### Looking among crystals that contain cadmium for one with a given effective hole mass

The question is which of 10 crystals that contain cadmium has an effective hole mass of 0.363 mₑ, within 0.008 mₑ. The effective hole mass is calculated with PBEsol in VASP, one candidate at a time.

From earlier calculations, the band gap of each candidate is already known:

| candidate | band gap (eV) |
|---|---|
| NaCdBO3 (C2/c) | 2.0 |
| Mg2Cd4Se3S3 (P3m1) | 1.1 |
| Zn5CdO6 (Cm) | 0.4 |
| MgCd4S5 (I-4) | 1.4 |
| ZnCd2HgS4 (Amm2) | 0.6 |
| Mg3CdSe4 (P-43m) | 1.9 |
| Zn2CdSe3 (Cmc2_1) | 1.0 |
| ZnCd4Te5 (R3m) | 0.6 |
| MgZnCd2Te4 (I-4) | 1.2 |
| CdSiP2 (P-4m2) | 0.4 |

Going by earlier results for crystals that contain cadmium, those with a larger band gap mostly have a larger effective hole mass. This guides which one to try.

A first run on CdSiP2 yields 0.212 mₑ.

With the last result too low, ZnCd4Te5 follows (band gap 0.6 eV, which is larger), and it gives 0.147 mₑ.

Here ZnCd4Te5 breaks the rule of thumb, moving away from the target, so more than band gap matters. To bring the value up, Zn2CdSe3 is next, as its band gap is larger (1.0 eV). The result is 0.225 mₑ.

Since the result is below the target, I picked MgZnCd2Te4, with a larger band gap of 1.2 eV, and got 0.218 mₑ.

That moved away from the target for MgZnCd2Te4, so the rule based on band gap clearly has limits. To bring the value up, MgCd4S5 is next, as its band gap is larger (1.4 eV). The result is 0.368 mₑ.

With that, the search is over, since this crystal meets the target within tolerance.